A search through films with (11-20) faces that contain sulfur for a specific ionisation energy

The question is which of 9 films with (11-20) faces that contain sulfur has an ionisation energy of 5.62 eV, within 0.07 eV. The ionisation energy is calculated with HSE06 in the unnamed code, one candidate at a time. The crystal structures were relaxed beforehand with PBEsol, not with the method used for these values. Earlier calculations give the following band gaps for the candidates:

```
candidate,crystal structure,film,band gap (eV)
Hg5Ge3Sn2S5(11-20),–,"9 Å, Sn at the surface",0.876
CdHgTeS(11-20),R3m,6.5 Å,1.792
La2MgHfSO5(11-20),–,"11 Å, S at the surface",4.229
Hg5Si2Ge3S5(11-20),–,"9 Å, Si at the surface",0.872
MgZn4Se4S(11-20),R3m,6.0 Å,3.137
Cd5TeSeS3(11-20),R3m,8.5 Å,2.274
ZnHgSeS(11-20),P3m1,8.1 Å,2.178
Hg5Ge3Pb2S5(11-20),–,"9 Å, Pb at the surface",0.888
CdPbSeS(11-20),R3m,4.2 Å,2.509
```

What helps in picking candidates is that, for films with (11-20) faces that contain sulfur, earlier results mostly pair a larger band gap with a higher ionisation energy.

The first candidate is Hg5Si2Ge3S5(11-20), and its ionisation energy comes out at 5.42 eV. To bring the value up, the next candidate needs a larger band gap. That is Hg5Ge3Pb2S5(11-20), with 0.888 eV, which gives 4.27 eV. The result for Hg5Ge3Pb2S5(11-20) moved away from the target. The band gap is a guide here, not the whole story. We are below the target, so I chose CdPbSeS(11-20), which has a larger band gap (2.509 eV). The calculation gives 5.65 eV. So this crystal is the one, found after three runs.